Matching a target band gap within crystals of three elements

This section searches 11 crystals of three elements for a band gap of 1.8 eV, with a tolerance of 0.1 eV. The band gap is calculated for each candidate in turn, with rev-vdW-DF2 in CP2K. The calculations start from structures that had already been relaxed with PBE.

The candidates and their known mean atomic mass are as follows:

| candidate | mean atomic mass (u) |
|---|---|
| ZrHfN2 (Pmmn) | 74.4 |
| ZrTi2N3 (Immm) | 38.2 |
| Al2Au3Pd3 (R-3m) | 120.5 |
| Ga4P3N (P-4m2) | 48.2 |
| SiGe3O8 (C2/m) | 31.2 |
| YGa5N6 (C2/m) | 43.5 |
| Ge3Sn3N8 (R3) | 49.0 |
| Zn3Cd2S5 (R3m) | 58.1 |
| SrAl3Ga (I-4m2) | 47.7 |
| Al6AsP5 (Pmm2) | 32.6 |
| AlInAs2 (F-43m) | 72.9 |

Among crystals of three elements, a higher mean atomic mass has mostly gone with a smaller band gap in earlier results, and the search uses this as a guide.

The calculation for Al6AsP5, the first candidate, gives 1.5 eV.

To bring the value up, a crystal with a lower mean atomic mass is chosen: SiGe3O8, at 31.2 u. It gives 1.9 eV.

That matches the target of 1.8 eV, and the search stops with this crystal.